The minimum direct gap of PtSnS4 (C2/m) should reach 1.27 eV, within 0.01 eV. The biaxial strain in the (001) plane needed for this is found from PBE+D3(BJ) calculations in VASP 6.6.1. Calculations are available only at the following settings: -1.5, 0, +1.5 and +3 %.

The search begins at +3 %, with a result of 1.14 eV. Because the first setting lay at the limit of the range and the value came out too low, only one side is left to search. The run at +1.5 % gives 1.19 eV. The last two runs, joined by a straight line, meet the target at about −0.9 %. The run at −1.5 %, the nearest available, gives 1.32 eV. A straight line through the last two runs reaches the target at about −0.3 %. The nearest available setting, 0 %, gives 1.27 eV. This is within the tolerance, which ends the search after four runs.

The runs described above are listed below in the order in which they were made.

| strain (%) | minimum direct gap (eV) |
|---|---|
| 3 | 1.14 |
| 1.5 | 1.19 |
| −1.5 | 1.32 |
| 0 | 1.27 |